## Setting the volume per atom of W2MoSi6 (C222) by biaxial strain in the (010) plane

At what biaxial strain in the (010) plane does the volume per atom of W2MoSi6 (C222) come to 13.135 Å³, to within 0.030 Å³? I looked for it with PET-OMat-S, run in UPET. Any run would have to use one of -3.6, -2.4, -1.2 and 0 %.

I started at 0 %. That gives 13.585 Å³. Right now the value is too high. Since stretching a crystal usually gives it more volume, I moved to -2.4 %. The value there is 13.146 Å³. This one is within the tolerance. The search is finished.